Tuning the in-plane stress of Si2GeC (P-4m2) by varying the biaxial strain in the (001) plane

The question was at which biaxial strain in the (001) plane Si2GeC (P-4m2) would have an in-plane stress of 2.89 GPa, to within 0.40 GPa. Calculations with PBE in VASP were used to answer it. For this question, the available settings were -2, -1, +1 and +2 %, and each run used one of these values.

The search began at +1 %, with a result of 1.47 GPa.

At this point the value was too low. From physics, more stretching needs more tensile stress. Following this, +2 % was run next and gave 3.05 GPa.

This was within the tolerance of the target, so the search ended.

Interpolating between the runs, exactly 2.89 GPa would have been reached at about +1.90 %.